The question was which of 11 crystals of space group I4/m had a maximum zone-centre phonon frequency without LO shift of 698.91 cm⁻¹, within 8.00 cm⁻¹. We calculated the maximum zone-centre phonon frequency without LO shift one candidate at a time, with PBE in the unnamed code.

Earlier calculations gave the volume per atom of each candidate. The table lists them.

<table>
<tr><th>candidate</th><th>volume per atom (Å³)</th></tr>
<tr><td>Sr2ZrHfO6</td><td>14.080</td></tr>
<tr><td>Ba2CaTeO6</td><td>15.295</td></tr>
<tr><td>B2Te5</td><td>28.038</td></tr>
<tr><td>Mg2ZrTiO6</td><td>11.640</td></tr>
<tr><td>TaSn2SbO6</td><td>14.659</td></tr>
<tr><td>Sr2HfRuO6</td><td>13.167</td></tr>
<tr><td>Sr2MgWO6</td><td>12.707</td></tr>
<tr><td>Sr2ZrRuO6</td><td>13.251</td></tr>
<tr><td>Ba2CaMoO6</td><td>15.059</td></tr>
<tr><td>Ga2Te5</td><td>33.518</td></tr>
<tr><td>Sr2TaSbO6</td><td>14.715</td></tr>
</table>

We relied on a trend seen in crystals of space group I4/m. Where the volume per atom was larger, the maximum zone-centre phonon frequency without LO shift was mostly lower. The next candidate was picked on that basis.

Mg2ZrTiO6 was calculated first. The maximum zone-centre phonon frequency without LO shift was 865.50 cm⁻¹. That was too high. So a crystal with a larger volume per atom came next: Ba2CaMoO6, with 15.059 Å³. It gave 758.09 cm⁻¹. We drew a straight line through the last two results. It reached the target at a volume per atom of about 16.943 Å³. The closest remaining candidate was Ba2CaTeO6 (15.295 Å³). It gave 694.84 cm⁻¹. That result lay within the tolerance. This was the crystal looked for, found after three runs.